Tuning the minimum direct gap of MgZnCdO3 (P3m1) by thickness of a film with (11-20) faces

The aim is to determine at which thickness of a film with (11-20) faces the minimum direct gap of MgZnCdO3 (P3m1) reaches 1.35 eV, within 0.02 eV. This is addressed with calculations at the PBE level in Quantum ESPRESSO 7.5. Calculations are available only at 5, 6.7, 8.4 and 10.1 Å.

A first calculation at 10.1 Å yields 1.11 eV. A value that is too low at the very edge of the range leaves only one direction open. Accordingly, 6.7 Å is tried next, with a result of 1.35 eV. This lies within the tolerance, and no further runs are required.